I want the strain along [0001] under uniaxial stress that brings the effective electron mass of AlFe2BiO6 (R3) to 1.680 mₑ, within 0.004 mₑ, and I find it through PBEsol calculations in VASP. The available settings are -3, -1.5, 0 and +1.5 %. I cannot run the calculation at any other value.

At 0 %, the first calculation yields 1.656 mₑ. The value is below the target. With a single run I cannot tell which direction raises it, so I try −1.5 % next and get 1.622 mₑ.

A straight line through the last two runs reaches the target at about +1.1 %. The nearest available setting is +1.5 %, which gives 1.677 mₑ. This result is close enough to the target of 1.680 mₑ, and I end the search after three runs.